Question for this entry: at which thickness of a film with (001) faces does the mean nearest-neighbour distance of TiO2 (Pnma) come to 1.8484 Å (within 0.0010 Å)? I answer it with r2SCAN runs in the unnamed plane-wave code. For this, I am restricted to runs at 4.5, 9, 13.5 and 18 Å.

Starting at 13.5 Å, I get 1.8323 Å. Below target. One run is not enough to choose a direction, so next is 18 Å, giving 1.8286 Å.

Wrong direction. Next is 9 Å, on the other side, which gives 1.8365 Å. The last step went the right way but not far enough, so I went further, to 4.5 Å. It gives 1.8490 Å. This is within tolerance, so the search ends after four runs.